The question is at which pressure the volume per atom of AlRu (CsCl type) reaches 13.398 Å³, within 0.020 Å³. I answered it with PBE calculations in VASP. We can only run at 0, 2.5, 5 and 7.5 GPa, which means the closest match among those is the best we can report.

I started at 0 GPa and got 13.544 Å³. The value so far is too high. Since pressure lowers the volume per atom, the next setting to try is 5 GPa, which gave 13.233 Å³. A straight-line fit to the last two runs points to about 2.3 GPa. The nearest setting is 2.5 GPa, with a result of 13.384 Å³. This one is inside the tolerance, which ends the search.